**Finding the strain along [100] under uniaxial stress that gives HfTiO4 (P2_1/c) a chosen volume per atom**

Our goal: tune the strain along [100] under uniaxial stress until the volume per atom of HfTiO4 (P2_1/c) comes to 11.52 Å³, to within 0.01 Å³. Each run is a PET-MAD-S 1.6 calculation done in UPET. The list of possible settings is short: -2, -1, 0, +1 and +2 %. Nothing outside that list can be run.

Starting at 0 %, we get 11.45 Å³. The value so far is too low. We know that stretching a crystal usually gives it more volume, so the next setting should be on the side this points to. That is +2 %, and it gives 11.52 Å³. That meets the target: at +2 % the value is 11.52 Å³, close enough to 11.52 Å³. It took two runs in total.